Which strain along [010] under uniaxial stress brings the volume per atom of Ga5SbAs4 (Cm) to 25.170 Å³ within 0.020 Å³? GFN1-xTB runs in tblite decide it. The settings are limited to -1.5, 0, +1.5 and +3 %.

Start at -1.5 %, giving 24.827 Å³. Value too low. Because stretching a crystal usually gives it more volume, the search moves to 0 %. Result: 25.004 Å³.

By a linear estimate the target lies at about +1.4 %. Next run at +1.5 %, the nearest setting: 25.167 Å³. The target of 25.170 Å³ is met within tolerance, so the search stops here.